In this exercise we ask at which share of In replaced by Ga the volume per atom of InP (zinc blende) reaches 20.789 Å³, within 0.300 Å³. We answer it with PBE calculations in Quantum ESPRESSO 7.5. Keep in mind that results can be obtained for 0, 25, 50, 75 and 100 % only, so those are the settings we can check.

Our first try is at 25 %, and it comes out at 24.987 Å³. The value is above the target, but a single run does not show the direction. A second run at 50 % gives 23.569 Å³.

From the last two results, a straight line suggests about 99 %. So we try 100 %, the nearest available setting. The result is 20.886 Å³. That is within the tolerance of the target, so no further runs are needed.